# Which of the crystals that contain arsenic has the wanted longitudinal speed of sound

This search goes through 14 crystals that contain arsenic to find one with a longitudinal speed of sound of 4.10 km/s within 0.09 km/s. Candidates are calculated one by one using PET-OMat-S in UPET.

For each candidate, the volume per atom is known from previous calculations:

| candidate | structure | volume per atom (Å³) |
|---|---|---|
| Al4SbAsP2 | Pmm2 | 23.61 |
| Al2InB3Sb3As3 | Cm | 22.04 |
| Ga7As5P2 | R3m | 22.95 |
| AlB3As4 | P-43m | 16.38 |
| GaInAs2 | P3m1 | 26.77 |
| Ga2InSbAs2 | P3m1 | 27.90 |
| AlGa5As4P2 | P1 | 22.74 |
| Sr2ZnAsP | Cmc2_1 | 26.72 |
| Al2In2SbAs3 | Pm | 28.03 |
| SrIrAs | P6_3/mmc | 23.89 |
| InAs | Pa-3 | 26.96 |
| Al2Ga3SbAs4 | R3m | 24.90 |
| Al3GaIn2SbAs5 | Cm | 26.50 |
| Al2Ga6In4Sb9As3 | Cm | 30.41 |

The choice is guided by what earlier results show for crystals that contain arsenic: where the volume per atom is larger, the longitudinal speed of sound is mostly lower.

The first candidate is Ga7As5P2, and its longitudinal speed of sound comes out as 4.96 km/s. Since the result is too high, the next candidate should have a larger volume per atom. We take Sr2ZnAsP (26.72 Å³) and get 4.29 km/s. A straight line through the last two results puts the target at a volume per atom of about 27.79 Å³. Among the remaining candidates, Ga2InSbAs2 comes nearest (27.90 Å³), and it gives 3.92 km/s. Fitting a straight line to the last two results gives a volume per atom of about 27.33 Å³. The best match left is InAs (26.96 Å³), which comes out at 3.67 km/s. The result for InAs breaks the rule of thumb, a reminder that the volume per atom is not the only factor. The search continues. To bring the result up, we choose GaInAs2, whose volume per atom of 26.77 Å³ is smaller. Its result is 4.10 km/s. This is the crystal we were looking for, so the search stops here.